Finding a target Young's modulus among crystals of three elements

We look for a crystal with a Young's modulus of 214.2 GPa within 20.0 GPa among 8 crystals of three elements. Each candidate gets its own PET-OMat-S calculation in UPET 0.3.1. We start from the mean nearest-neighbour distance of the candidates, which earlier calculations provide and the following table shows.

```
candidate	mean nearest-neighbour distance (Å)
Ti5C2N3 (I4/mmm)	2.127
Co2Cu2N (P4/mmm)	2.039
SrAlGa3 (I-4m2)	2.772
Mo6SiGe (Pm-3)	2.524
Al4As3P (Pm-3m)	2.623
VWN2 (Pmm2)	2.127
AlGa5Bi6 (Cm)	2.798
VMnAg5 (Cm)	2.859
```

We let earlier results guide the choice: for crystals of three elements, the Young's modulus is mostly lower where the mean nearest-neighbour distance is larger.

SrAlGa3 comes first. Its Young's modulus is 46.8 GPa. Since the value is too low, we choose Mo6SiGe, with a smaller mean nearest-neighbour distance of 2.524 Å, and obtain 301.0 GPa. A linear estimate from the last two results suggests a mean nearest-neighbour distance of roughly 2.609 Å. The closest remaining candidate is Al4As3P (2.623 Å), which yields 110.7 GPa. To meet the target of 214.2 GPa, the wanted crystal should have a mean nearest-neighbour distance between 2.524 Å and 2.623 Å, as the rule and the results so far indicate. No candidate that remains untried lies there. The search ends with Mo6SiGe nearest, at 301.0 GPa.